Among 9 crystals that contain silicon, we seek one whose band gap is 0.603 eV within 0.100 eV, calculating candidates one by one with HSE06 in PySCF. Before these calculations, the geometries were relaxed with PBE.

Known values of mean atomic mass for the candidates are as follows.

| candidate | structure | mean atomic mass (u) |
|---|---|---|
| SiC7 | P-43m | 14 |
| ZrSiO4 | Cmmm | 31 |
| SiC | Imm2 | 20 |
| Si7Ge | P-43m | 34 |
| SiGe3 | P-6m2 | 61 |
| HgSiSbN | P3m1 | 91 |
| Si3Ge3SnC | Cm | 54 |
| SiSn | Imm2 | 73 |
| SiGe3 | P-3m1 | 61 |

Within crystals that contain silicon, those with a higher mean atomic mass have mostly shown a smaller band gap in earlier results, and the selection follows this rule.

For Si7Ge, the first candidate, the result is 1.126 eV. With the result above the target, the search moves to a higher mean atomic mass and takes SiGe3 (P-6m2) (61 u), which gives 0.560 eV. This is the crystal sought, and the search ends.